**The biaxial strain in the (0001) plane required for a chosen density in Hf6O (P-31c)**

We want the biaxial strain in the (0001) plane at which Hf6O (P-31c) has a density of 13.279 g/cm³, to within 0.030 g/cm³. The runs use PBEsol in the unnamed plane-wave code. The available settings are -1, 0, +1 and +2 %. There are no runs at any other setting.

At 0 %, the result is 13.642 g/cm³.

Current value: too high. The physics says that stretching a crystal usually lowers its density, so the next setting is +2 %, and it yields 13.287 g/cm³.

That is within the tolerance, so the search stops here.